## Mean nearest-neighbour distance of HgCdTe2 (P3m1) as a function of pressure

We asked at which pressure the mean nearest-neighbour distance of HgCdTe2 (P3m1) reaches 2.840 Å, to within 0.004 Å, and answered this with PBE calculations in GPAW 26.7.0. The setting can take only the values 0, 1, 2 and 4 GPa, and no other values were available for the calculations.

A first run at 0 GPa gives 2.865 Å. Our value is too high. We know that pressure usually brings the atoms closer together, so the next setting to try is 1 GPa, and it yields 2.840 Å. The result falls within the tolerance, which completes the search after two runs.